Matching a required formation energy within a set of crystals of space group C2

Here the search runs over 8 crystals of space group C2. The aim is a formation energy of −1.205 eV/atom, within 0.006 eV/atom, and each candidate is calculated separately with r2SCAN+D3(BJ) in the unnamed code.

What we know in advance is the mean atomic mass of each candidate, shown in the table below.

| candidate | mean atomic mass (u) |
|---|---|
| AlGa2In3P6 | 58 |
| GaPSe2S2 | 54 |
| Al2In2S5O | 46 |
| ZrTiSi3Ge | 49 |
| InPSe2S2 | 61 |
| TiTaSi3Ge | 64 |
| BeCu2GeTe2Se2 | 78 |
| AlPSe2S2 | 47 |

Among crystals of space group C2, a higher mean atomic mass has mostly gone together with a higher formation energy in earlier results, and the search makes use of this.

For InPSe2S2, the first candidate, the calculation gives a formation energy of −0.461 eV/atom.

The result lies above the target. We therefore turn to a crystal with a lower mean atomic mass, namely Al2In2S5O (46 u), and obtain −1.206 eV/atom.

Its result lies within the tolerance of the target, so this is the crystal sought, found after two runs.